In this example, the question is which of 9 crystals of space group F-43m has a density of 5.71 g/cm³, within 0.30 g/cm³. We calculate the density for one candidate at a time, using PBE in VASP. The following table shows the mean atomic mass of each candidate, known in advance.

| candidate | mean atomic mass (u) |
|---|---|
| CoNi2Cu | 59.97 |
| NbTeS | 84.19 |
| Li5SbO | 24.64 |
| LaSmCrGa6 | 84.40 |
| AlCoNiIr | 84.21 |
| LiAlIr4O8 | 66.49 |
| MgGa4CdO8 | 38.83 |
| CdCo4CuO8 | 38.55 |
| K2CaZrO4 | 34.19 |

Earlier results for crystals of space group F-43m show that those with a higher mean atomic mass mostly have a higher density. We can use this to guide the choice.

First on the list is CoNi2Cu, which gives a density of 8.86 g/cm³. Because the result is too high, we choose K2CaZrO4, whose mean atomic mass of 34.19 u is lower. Its result is 2.10 g/cm³. Because the result is too low, we choose MgGa4CdO8, whose mean atomic mass of 38.83 u is higher. Its result is 5.65 g/cm³. This is the crystal we were looking for, so the search is finished.